Which biaxial strain in the (0001) plane gives ZrSiC2 (P6_3mc) a band gap of 1.20 eV, within 0.01 eV? Runs with G0W0@PBEsol in VASP settle the question. All structures come from an earlier relaxation with PBEsol. Calculations are available only at the following settings: 0, +1, +2 and +3 %.

At 0 %, the first run yields 1.14 eV. Since the first run sat at the edge of the available settings and fell short, the next run uses +2 % from the remaining side. The result is 1.25 eV. By a linear estimate, the target lies at about +1.1 %. The next run uses the nearest available setting, +1 %, and gives 1.20 eV. The value falls inside the tolerance around the target, 1.20 eV, and the search ends.